# Finding a crystal with a set formation energy among crystals that contain lanthanum

Among 11 crystals that contain lanthanum, the aim was a formation energy of −3.36 eV/atom to within 0.09 eV/atom. Each candidate was calculated in turn with HSE06 in the unnamed code.

The volume per atom of each candidate was known from earlier calculations:

```
candidate           volume per atom (Å³)
La2NiS4 (I4/mmm)                   21.63
LaZnSi (P6_3/mmc)                  22.58
La2GaAg3O6 (C2/m)                  16.65
LaLuAl2O6 (P4/mmm)                 10.27
LaWO4 (Cmmm)                       14.34
La3InO (Pm-3m)                     26.17
La2CuPd (P4/mmm)                   24.91
CaLa2MnO6 (R-3)                    12.97
LaHfN2 (R-3m)                      14.23
LaBiTeO2 (I4mm)                    21.11
La2MnZnO6 (R-3)                    11.75
```

For crystals that contain lanthanum, a larger volume per atom had mostly come with a higher formation energy in earlier results, so the search followed that trend.

The formation energy of La2GaAg3O6, the first candidate, was −1.84 eV/atom. The value exceeded the target, so we moved to a smaller volume per atom and took LaLuAl2O6 (10.27 Å³), which gave −3.33 eV/atom. This was the crystal being looked for, and the search ended there.